Which biaxial strain in the (111) plane brings the density of SiC (zinc blende) to 3.12 g/cm³, within 0.01 g/cm³? PET-OMat-S calculations in UPET are made at several settings to find out. The available settings are limited to -2, -1, 0, +1 and +2 %.

The search starts at -1 %, which gives 3.23 g/cm³.

So far the value was too high. The next setting, 0 %, lies on the side indicated by the fact that stretching a crystal usually lowers its density. Its result was 3.18 g/cm³.

By a straight line through the two latest values, the target lies at about +1.2 %. At +1 %, the nearest setting, the result is 3.12 g/cm³.

This meets the target of 3.12 g/cm³ within the tolerance, and the search stops after three runs.